We want to find the pressure at which In7Cu2Ag2Au (P2) has a volume per atom of 19.26 Å³, allowing a tolerance of 0.06 Å³. The calculations use PBEsol in CP2K. The calculations are restricted to the following settings: 0, 2, 4 and 6 GPa.

We begin at 0 GPa, which yields 20.14 Å³. With the value too high, the choice of the next setting follows from the fact that pressure lowers the volume per atom. Accordingly, 4 GPa is tried next, and it yields 19.23 Å³. The result is close enough to the target of 19.26 Å³, and the search stops after two runs. If the runs are interpolated, 19.26 Å³ itself corresponds to roughly 3.87 GPa.